The biaxial strain in the (0001) plane at which NiCl2 (R-3m) reaches the wanted band gap

The band gap of NiCl2 (R-3m) should come to 0.94 eV, within 0.01 eV. I searched for the biaxial strain in the (0001) plane that does this, using PBE+D3(BJ) in GPAW. We can only run it at -3, -2, -1 and 0 %.

The starting point was 0 %, which gave 1.04 eV. The first run used a setting at one end of the range, and its value was too high. So only settings on one side are left. Next I tried −2 %. It gives 0.98 eV. A straight line through the last two runs reaches the target at about −3.3 %. The nearest available setting is −3 %. It gave 0.94 eV. This lies within the tolerance of the target. The search took three runs.

For reference, this is the full list of runs in the order they were done.

<table>
<tr><th>strain (%)</th><th>band gap (eV)</th></tr>
<tr><td>0</td><td>1.04</td></tr>
<tr><td>−2</td><td>0.98</td></tr>
<tr><td>−3</td><td>0.94</td></tr>
</table>